# Choosing among crystals of space group P1 to match a set volume per atom

Using PET-OMat-S in UPET 0.3.1, we look through 15 crystals of space group P1 one by one for a volume per atom of 35.4 Å³, within 0.9 Å³. We already have the mean atomic mass for all the candidates. It is given in the table below.

\begin{tabular}{lr}
\hline
candidate & mean atomic mass (u) \\
\hline
Al3In5N8 & 47.9 \\
SiP2C & 25.5 \\
HfMn3Fe3Si4Ge2 & 59.1 \\
InAgTeS & 95.6 \\
GaInAsP & 72.6 \\
Mg4Si3GeN8 & 22.9 \\
AlGa2InSb4 & 96.0 \\
AlGaIn2Sb4 & 101.7 \\
Hf2Sn2TeSe4S3 & 94.5 \\
AlGa6InAs2P6 & 56.0 \\
HfSnTeSe2S & 102.5 \\
Zn3Cd2HgS6 & 67.8 \\
Ag4SiGeS6 & 60.4 \\
Si2GeN4 & 26.4 \\
La2AuPt3Si3Sn & 126.3 \\
\hline
\end{tabular}

For crystals of space group P1, previous results suggest that the volume per atom is usually larger when the mean atomic mass is higher. This steers the search. A first calculation, for Ag4SiGeS6, yields a volume per atom of 22.3 Å³. The value falls short of the target, which points to a higher mean atomic mass. The next candidate is HfSnTeSe2S, with 102.5 u, giving 35.7 Å³. This is the crystal in question, found after two runs.